Among 8 crystals of space group R3m, one with a maximum zone-centre phonon frequency without LO shift of 663.5 cm⁻¹ within 10.0 cm⁻¹ is sought. PET-MAD-S 1.6 calculations in UPET, one candidate at a time. Earlier calculations give the bulk modulus of each candidate:

```
candidate	bulk modulus (GPa)
LiCuBrF	34.5
MgHgTeSe	41.7
AlB4Sb5	85.1
Al5Ga2As5P2	70.4
ZrTi2MoN4	243.6
Ti3V2CN4	267.5
Hg2AsI	26.9
Mo4Ge3Sn	126.6
```

For crystals of space group R3m, earlier results link a higher bulk modulus mostly to a higher maximum zone-centre phonon frequency without LO shift. The choice of candidates follows this.

1. For MgHgTeSe, the first candidate, maximum zone-centre phonon frequency without LO shift is 249.3 cm⁻¹.
2. Below the target, so a higher bulk modulus is tried next. Ti3V2CN4, at 267.5 GPa, gives 668.8 cm⁻¹.

Match found after two runs: this crystal meets 663.5 cm⁻¹ within tolerance.